Among 13 elemental crystals, I searched for the one whose density of states at the Fermi level is 0.94 states/eV per atom, with a tolerance of 0.06 states/eV per atom. I calculated the density of states at the Fermi level for each candidate in turn using PBEsol in VASP 6.6.1. For each candidate, the volume per atom is known from earlier calculations, as shown in the following table.

| candidate | structure | volume per atom (Å³) |
|---|---|---|
| Co | fcc | 10.37 |
| Ag | bcc | 16.75 |
| Sn | P6_3/mmc | 34.89 |
| In | Pm-3m | 27.29 |
| Cu | fcc | 11.34 |
| Nb | fcc | 18.05 |
| Ni | P6_3/mmc | 10.38 |
| Ru | bcc | 13.74 |
| Mn | fcc | 10.35 |
| Ti | fcc | 16.64 |
| Sb | Pm-3m | 28.75 |
| As | Pm-3m | 19.54 |
| Nb | bcc | 17.48 |

My choice was guided by a trend in earlier results for elemental crystals: those with a larger volume per atom mostly have a lower density of states at the Fermi level. The first candidate I calculated was Ni, and its density of states at the Fermi level came out as 1.84 states/eV per atom. This was too high, so I chose a crystal with a larger volume per atom next: As, whose volume per atom is 19.54 Å³. It gave 0.41 states/eV per atom. I drew a straight line through my last two results, which reaches the target at a volume per atom of roughly 16.15 Å³. I therefore chose Ti (fcc), whose volume per atom is 16.64 Å³, and got 1.64 states/eV per atom. A straight line through the last two results puts the target at a volume per atom of about 18.29 Å³. Of the candidates left, Nb (fcc) (18.05 Å³) comes nearest, and it gave 1.46 states/eV per atom. In the end, the search gave no crystal in the range I needed. My results and the search rule placed the wanted volume per atom between 18.05 Å³ and 19.54 Å³, and none of the candidates still open to me has a value there. The nearest result I obtained belongs to Nb (fcc), with 1.46 states/eV per atom.